Which of 12 sheets that contain chlorine has an ionisation energy of 7.046 eV, within 0.080 eV? We calculate the ionisation energy for one candidate at a time, with HSE06@PBE in GPAW. The structures themselves were not relaxed here. That was done before, with r2SCAN+D3(BJ).

The band gap of every candidate is already known from earlier calculations. Here they are.

| candidate | form | band gap (eV) |
|---|---|---|
| Cd3Br4Cl2 | 2 layers | 4.34 |
| Mg3ICl5 | single layer | 6.15 |
| GaTeCl | single layer | 3.19 |
| ZnGeCl6 | single layer | 4.05 |
| CdCl2 | turned 180°, Cl over Cd | 5.09 |
| Bi2BrClO2 | 2 layers | 3.33 |
| YCl3 | 2 layers | 6.42 |
| AgBiCl2O | single layer | 2.58 |
| AlCl3 | 2 layers | 6.88 |
| AlClO | single layer | 7.51 |
| Cd2I3Cl | single layer | 3.13 |
| Zn3CdCl8 | single layer | 5.74 |

Earlier results for sheets that contain chlorine show a pattern. Those with a larger band gap mostly have a higher ionisation energy. This guides the choice of the next candidate.

We start with Bi2BrClO2. The result is 7.885 eV.

Too high. Cd2I3Cl has a smaller band gap, namely 3.13 eV, so it comes next. It gives 6.886 eV.

That is too low. So the next crystal should have a larger band gap. We pick GaTeCl, with 3.19 eV. It gives 7.027 eV.

This is the crystal the search was looking for.